I looked for the pressure at which the lattice parameter a of AlGa2In3P6 (Pm) comes to 5.62 Å, within 0.01 Å, using PET-OMAD-S+D3(BJ) in UPET. Runs are possible only at 0, 1.5, 3 and 6 GPa.

Run one, at 1.5 GPa: 5.59 Å. The value so far is too low. Since pressure usually shortens the lattice parameters, the next run was 0 GPa, which gave 5.62 Å. That is within the tolerance of the target, so the search ends here.